Here the question is which of 14 crystals that contain strontium gives a formation energy of -0.6866 eV/atom. A deviation of 0.1000 eV/atom is allowed. The formation energy is calculated candidate by candidate, using r2SCAN in the unnamed code. Earlier calculations give the volume per atom of each candidate. The table lists them.

| candidate | structure | volume per atom (Å³) |
|---|---|---|
| SrCaCd4As4 | C2/m | 25.1 |
| Ba2SrCaCu4Bi4 | C2/m | 28.5 |
| Sr2Au2SeSF2 | P4mm | 19.3 |
| BaSrO4 | I422 | 15.1 |
| SrCaSn2O6 | P4/mmm | 13.2 |
| Sr3Zr2RuO9 | P4/mmm | 13.6 |
| Ba2SrCaTi4O12 | I4/mmm | 12.2 |
| Sr2LiReO6 | Fm-3m | 12.1 |
| Sr2NiCuP2 | P-6m2 | 20.3 |
| SrCaTe2 | P4/mmm | 35.2 |
| BaSrZrHfO6 | P4/nmm | 14.4 |
| SrPt2 | cubic Laves | 19.9 |
| BaSrNb2O6 | Fm-3m | 13.5 |
| SrSc2TiO6 | R32 | 12.6 |

Earlier results for crystals that contain strontium show a trend. Those with a larger volume per atom mostly have a higher formation energy. This guides the choice.

Start with Sr2NiCuP2. The calculation gives -0.9547 eV/atom. The value falls short. So the search moves to a larger volume per atom. Next is SrCaCd4As4, with 25.1 Å³. It yields -0.7666 eV/atom. This crystal meets the target of -0.6866 eV/atom. The search is complete.